Finding the biaxial strain in the (0001) plane that gives Si3Ge3N8 (R3) a chosen band gap

Our question is at what biaxial strain in the (0001) plane the band gap of Si3Ge3N8 (R3) reaches 2.557 eV, allowing a tolerance of 0.040 eV. To answer it, we run calculations with PBE in VASP. Only 0, +0.75, +1.5 and +2.25 % are available as settings for the runs, and any answer must be chosen from among them.

To get started, we calculate at 0 % and obtain 2.839 eV. Since the first run sat at the edge of the available settings and its value was too high, all remaining candidates lie on one side. Of these, +0.75 % comes next, and it gives 2.645 eV.

We moved the right way, but the target has not been reached yet. The next run, further on at +1.5 %, gives 2.441 eV. Here the search ends without a match. The settings +0.75 % and +1.5 % sit next to each other, and the target 2.557 eV falls between their results, but both miss it by more than the tolerance allows. The nearest is +0.75 %, which gives 2.645 eV, and drawing a straight line between the two results suggests the target would be met at about +1.07 %.